For HgSe (zinc blende), the pressure is varied until the lattice parameter a is 6.108 Å within 0.004 Å. Each run is a PBEsol calculation in VASP. The settings open to us are limited to 0, 0.5, 1 and 2 GPa.

Run one is at 0 GPa and gives 6.146 Å. Current result too high, and pressure usually shortens the lattice parameters, so the search moves to 0.5 GPa. Result: 6.127 Å. Following a straight line through the last two runs, about 1.00 GPa should hit the target. At 1 GPa, the nearest setting available, the result is 6.108 Å. Target reached within the tolerance after three runs, so no further runs are needed.